**Search among crystals with the rock-salt structure for a target shear modulus**

Which of 13 crystals with the rock-salt structure has a shear modulus of 103 GPa, within 6 GPa? I calculated the shear modulus with PET-OMAD-S in UPET, one candidate at a time.

Values of the mean nearest-neighbour distance from earlier calculations are available for all candidates. They are listed here.

```
candidate,mean nearest-neighbour distance (Å)
HfC,2.305
KBr,3.275
RbH,2.967
CdO,2.349
TaB,2.284
ScN,2.233
NiH,1.835
CsI,3.816
TiB,2.245
NaBr,2.967
CaO,2.383
SrO,2.562
YBi,3.118
```

For crystals with the rock-salt structure, earlier results indicate that a larger mean nearest-neighbour distance mostly goes with a smaller value of shear modulus, and I chose the candidates with this in mind.

1. A first run for YBi gives 33 GPa.
2. Too low, so I looked for a smaller mean nearest-neighbour distance and took SrO (2.562 Å). The result is 56 GPa.
3. The result lies below the target, so the next candidate was TiB, with a smaller mean nearest-neighbour distance of 2.245 Å. Its result is 65 GPa.
4. Since the result is too low, the next candidate has a smaller mean nearest-neighbour distance. I chose NiH (1.835 Å), which gives 105 GPa.

I therefore take this crystal as the answer to the search, after four runs in total.